Aim: find the thickness of a film with (100) faces at which W2MoSi6 (C2/m) has a surface energy of 2.716 J/m², within 0.010 J/m². The runs use PBEsol in the unnamed code. Worth bearing in mind that runs are limited to 3.9, 7.8, 11.7 and 15.6 Å.

A first calculation at 11.7 Å comes out at 2.766 J/m². Too high so far. A second run at 15.6 Å is needed to see which way to move. Result: 2.771 J/m². The last step went the wrong way, so the next run is at 3.9 Å, on the other side. It gives 2.518 J/m². Since the results at 3.9 Å and 11.7 Å bracket the target, we try 7.8 Å, which lies between them, and get 2.712 J/m². Inside the tolerance, so no further runs are needed. Four runs in all.

For the record, every run described above, oldest first:

```
thickness (Å)  surface energy (J/m²)
11.7                           2.766
15.6                           2.771
3.9                            2.518
7.8                            2.712
```